### Determining the share of Zr replaced by Hf that yields a target lattice parameter b in ZrSiGe (F222)

For ZrSiGe (F222), the share of Zr replaced by Hf is to be found at which the lattice parameter b equals 8.8600 Å within 0.0040 Å. To this end, a series of calculations is performed in UPET with PET-OMat-S. Runs were possible at 0, 25, 50, 75 and 100 % only, and the discussion below is confined to these settings.

At 75 %, the initial calculation yields a value of 8.8194 Å. This value is below the target, and a single run does not reveal in which direction the setting should change. A second calculation is therefore made at 50 %, giving 8.8473 Å.

Although the change went the right way, it fell short of the target, so the setting is advanced to 0 %. The result there is 8.8758 Å. The straight line defined by the last two results crosses the target at roughly 28 %. The run at 25 %, the nearest setting, gives 8.8585 Å. The result agrees with the target of 8.8600 Å to within the tolerance, so no further runs are required.